# A crystal with a set shear modulus, sought among crystals that contain indium

Target: a shear modulus of 19.6 GPa, within 1.0 GPa, among 10 crystals that contain indium. Each candidate is calculated in turn with SevenNet-l3i5 in SevenNet 0.13.0.

Earlier calculations give the following values of volume per atom for the candidates.

| candidate | structure | volume per atom (Å³) |
|---|---|---|
| NaInO | P4/mmm | 16.51 |
| TiIn3O6 | R3 | 12.79 |
| Al2GaInSbN3 | P1 | 16.32 |
| InP | zinc blende | 26.39 |
| Al2In2Sb3P | Pmm2 | 30.41 |
| ScInO3 | C2/m | 13.06 |
| AlGa3In2Sb6 | P3m1 | 32.22 |
| Sc3In5N8 | P-4 | 15.50 |
| Y2ScInN4 | R3m | 13.57 |
| Sc3InO6 | Cm | 12.73 |

Among crystals that contain indium, a larger volume per atom has mostly gone with a lower shear modulus in earlier results. The choice is guided by this. For AlGa3In2Sb6, taken first, the shear modulus is 15.3 GPa. Too low. Next comes Al2In2Sb3P, whose volume per atom is smaller (30.41 Å³). Result: 19.9 GPa. The target of 19.6 GPa is met by this crystal. The search is complete after two runs.